# The biaxial strain in the (0001) plane required for a given volume per atom of Co (hcp)

The aim is to establish the biaxial strain in the (0001) plane for which the volume per atom of Co (hcp) lies within 0.020 Å³ of 11.153 Å³. To this end, runs at several settings were made with MEAM in LAMMPS 22 Jul 2025. Calculations can be performed only at the following settings: -0.8, 0, +0.8 and +1.6 %.

A first calculation at 0 % yields 11.051 Å³. The value obtained so far is too low. Since stretching a crystal usually gives it more volume, the next run is made at +1.6 %, which gives 11.276 Å³. According to a straight line through the last two points, the target lies at about +0.73 %. Of the available settings, +0.8 % is nearest. It yields 11.164 Å³. This result agrees with the target of 11.153 Å³ within the tolerance, and the search ends after three runs.